SiGe6C (P3m1): adjusting thickness of a film with (11-20) faces to reach a chosen mean nearest-neighbour distance

Task for SiGe6C (P3m1): tune the thickness of a film with (11-20) faces until the mean nearest-neighbour distance hits 2.1850 Å, within 0.0030 Å. All runs use PBEsol in the unnamed code. We can run the calculations only at 3.8, 5.7, 7.6 and 9.5 Å.

The run at 5.7 Å gives 2.2316 Å. Above target, direction unknown. Second run at 9.5 Å: 2.2408 Å. After a step the wrong way, we try the other side at 3.8 Å, which gives 2.1864 Å. That lies close enough to 2.1850 Å, and the search ends after three runs.